### Search over number of layers for a prescribed minimum direct gap of HgI2 (P4_2/nmc)

The number of layers is varied until the minimum direct gap of HgI2 (P4_2/nmc) equals 1.168 eV to within 0.030 eV. Each run is a calculation with PBE+D3(BJ) in CP2K. Runs can be carried out at 1, 2, 3 and 5 layers only.

The first run, at 1 layer, gives 1.853 eV. With the first run placed at the limit of the range and its value above the target, the choice of direction is fixed. The workflow proceeds to 2 layers, for which the result is 1.413 eV. The change was in the correct direction but insufficient. Continuing to 3 layers gives 1.301 eV. Since the previous step moved toward the target without reaching it, the setting is advanced to 5 layers, where the result is 1.174 eV. This is sufficiently close to 1.168 eV, and the search concludes at this point.